Among 8 crystals of space group P4/mmm that contain oxygen, the task is to identify a crystal whose Debye temperature equals 587.67 K within 8.00 K. Each candidate in turn is calculated with PBEsol in VASP.

Earlier calculations provide the mean nearest-neighbour distance of each candidate, and the table below summarises them.

\begin{tabular}{lr}
\hline
candidate & mean nearest-neighbour distance (Å) \\
\hline
Sr2HfTiO6 & 2.137 \\
Sr2TiNbO6 & 2.124 \\
Y2Sc2O & 2.493 \\
KLaSn2O6 & 2.185 \\
NaLaSn2O6 & 2.175 \\
Rb2NaAuO & 2.726 \\
RbLaSn2O6 & 2.194 \\
BaNaZr2O6 & 2.250 \\
\hline
\end{tabular}

Among crystals of space group P4/mmm that contain oxygen, earlier results show that those with a larger mean nearest-neighbour distance mostly have a lower Debye temperature. This trend guided the choice of candidates.

The first calculation is made for NaLaSn2O6 and gives 501.10 K. As this is below the target, the next candidate is Sr2TiNbO6, whose mean nearest-neighbour distance of 2.124 Å is smaller. Its calculation yields 622.33 K. The last two results define a straight line that reaches the target at a mean nearest-neighbour distance of about 2.139 Å. Of the candidates not yet calculated, Sr2HfTiO6 (2.137 Å) is closest, and its result is 583.16 K. This value meets the target within the tolerance, so this crystal is the one being looked for.